We used VASP with rev-vdW-DF2 to work out which biaxial strain in the (0001) plane gave Ge2SbAsTe5 (P3m1) a volume per atom of 28.60 Å³, allowing 0.03 Å³ either way. Only the settings -0.8, 0, +0.8 and +1.6 % are admissible for the calculations.

To begin with we ran at 0 %, and the result was 28.84 Å³. Since stretching a crystal usually gives it more volume, and our value was too high, we went to -0.8 % next. It came out at 28.61 Å³. This was close enough to 28.60 Å³, so no further runs were needed.